**Finding the biaxial strain in the (001) plane that gives K2Te (antifluorite) the wanted band gap**

Question: at which biaxial strain in the (001) plane does K2Te (antifluorite) reach a band gap of 2.145 eV, to within 0.005 eV? The answer comes from PBEsol calculations run in GPAW 26.7.0. The available runs cover -2, -1, 0, +1 and +2 %, and nothing in between or beyond.

The first run, at +2 %, gives 2.104 eV. At the end of the range, the first run gave a value that is too low. That leaves settings on one side only. Next is 0 %, which gives 2.189 eV. From the last two runs, a linear estimate gives roughly +1.0 %. The next run is at +1 %, the nearest available, and gives 2.147 eV. That result is within the tolerance, which ends the search.